**Finding the biaxial strain in the (0001) plane at which BaTiO3 (R3m) reaches a target refractive index**

At which biaxial strain in the (0001) plane does the refractive index of BaTiO3 (R3m) reach 2.33, within 0.01? Calculations with LDA in Quantum ESPRESSO 7.5 answer this. The crystal structures had been relaxed with PBE before these calculations. Runs can only be done at -3, -1.5, 0, +1.5 and +3 %. Nothing in between is available.

We start at 0 % and obtain 2.36.

This is too high, and a single run does not show which way to go. A second run at -1.5 % gives 2.40.

A straight line through the two latest runs crosses the target at about +1.1 %. The run at +1.5 %, nearest to this, gives 2.33.

This meets the target: at +1.5 %, the value is 2.33.